So for CdSe (wurtzite), we're looking for the strain along [1-100] under uniaxial stress where the transverse strain comes out at -0.9 %, within 0.1 %. The runs are optB88-vdW, done in CP2K 2026.2. Runs are possible at -2.4, -1.2, +1.2 and +2.4 %. That's the full list.

Start with -2.4 %. It comes out at 0.9 %. Right now we are too high. Here is the physics: a crystal that is stretched in one direction usually shrinks across it. That points to -1.2 %. The result is 0.4 %.

The straight line through the last two results reaches the target near +1.9 %. So next is +2.4 %, the closest we have. That gives -0.9 %. This one is within the tolerance. So we are finished. It took three runs.

This table collects the runs we just went through, in order.

| strain (%) | transverse strain (%) |
|---|---|
| -2.4 | 0.9 |
| -1.2 | 0.4 |
| 2.4 | -0.9 |